Using PBE in VASP, we searched for the strain along [110] under uniaxial stress that brings the volume per atom of WSiGe (I4mm) to 14.437 Å³, with a tolerance of 0.020 Å³. The set of settings we were able to run comprises -3.6, -2.4, -1.2 and 0 % and nothing else.

A first run at 0 % yielded 14.551 Å³. Since stretching a crystal usually gives it more volume, and the value found so far was too high, the search shifted to -2.4 %, where the result was 14.310 Å³. Drawing a straight line through the two most recent results puts the target near -1.1 %. We therefore chose -1.2 %, which is as close as the settings allow, and found 14.429 Å³. This lies within the tolerance, so the search ended here after three runs.